Which of 9 crystals of four elements reaches an effective electron mass of 0.17 mₑ, within 0.01 mₑ? To answer this, the effective electron mass is computed with PBEsol in GPAW 26.7.0 for one candidate at a time.

As a starting point, the workflow draws on earlier calculations of the band gap, listed here for every candidate.

```
candidate           band gap (eV)
Cs2CdPbBr6 (Fm-3m)           1.63
GaInSeS (Pmn2_1)             0.89
KLiZnTe2 (I-4m2)             1.52
Hf2SiGeO8 (P2/m)             1.66
Na10In2Se3S5 (P1)            1.76
SrZrAl2O6 (R32)              3.57
K2LuAuI6 (Fm-3m)             0.72
Mg2HfTiO6 (P4mm)             2.66
Si2GeSnO8 (Imm2)             2.58
```

Among crystals of four elements, earlier results show that those with a larger band gap mostly have a larger effective electron mass. This guides the choice of the next candidate.

Beginning with Na10In2Se3S5, the workflow obtains an effective electron mass of 0.24 mₑ.

With the last result too high, Cs2CdPbBr6 is chosen next for its smaller band gap of 1.63 eV. Its calculation gives 0.26 mₑ.

Against the rule of thumb, the result for Cs2CdPbBr6 lies further from the target than before, so the band gap does not account for everything. The search proceeds. Since the result lies above the target, a crystal with a smaller band gap is taken next: KLiZnTe2, at 1.52 eV, which gives 0.17 mₑ.

The result matches the target of 0.17 mₑ within the tolerance, so the search stops with this crystal.